### Search among crystals of space group I-4 for a crystal with the wanted volume per atom

Aim: find among 13 crystals of space group I-4 one whose volume per atom is 29.508 Å³, within 0.800 Å³. Candidates are run one by one with PBEsol in GPAW 26.7.0.

Known values of mean atomic mass for all candidates:

```
candidate   mean atomic mass (u)
WPb2TeO8                      71
SrCaW2O8                      52
Si9Ge                         33
GaInTe5                      118
BaCaW2O8                      56
MgCu2SnS4                     50
CaIn2Te4                     111
Cd4HgTe5                     129
GeCO4                         25
Ga4Si2SeS                     56
CdHgSnTe4                    135
NiCu2PbS4                     65
Al2InAgTe4                    98
```

Previous results suggest that, for crystals of space group I-4, the volume per atom is mostly larger where the mean atomic mass is higher. Candidates are picked with this in mind.

The calculation for Cd4HgTe5, the first candidate, gives 33.979 Å³. Above target, hence a candidate with a lower mean atomic mass: CaIn2Te4, with 111 u, giving 34.409 Å³. Against expectation, CaIn2Te4 lands further from the target. Mean atomic mass is evidently not the only factor, and the search continues. Since that is too high, WPb2TeO8 is run next for its lower mean atomic mass (71 u). It gives 14.817 Å³. A straight line through the last two results puts the target at a mean atomic mass of about 101 u. Of those left, Al2InAgTe4 (98 u) is nearest, and it gives 29.243 Å³. This crystal meets the target of 29.508 Å³, so no further candidates need checking.